We search for the biaxial strain in the (0001) plane that brings the density of K3Sb (P6_3/mmc) to 2.328 g/cm³ ± 0.006 g/cm³. All runs use PBEsol in VASP 6.6.1. Only the settings -1, 0, +1 and +2 % can be used.

The first run, at 0 %, gives 2.367 g/cm³.

The current result is too high. It is known that stretching a crystal usually lowers its density. This points to +2 %, which gives 2.286 g/cm³.

A straight line through the last two runs reaches the target at about +1.0 %. The nearest available setting is +1 %. It gives 2.326 g/cm³.

The result meets the target of 2.328 g/cm³ within the tolerance. The search ends after three runs.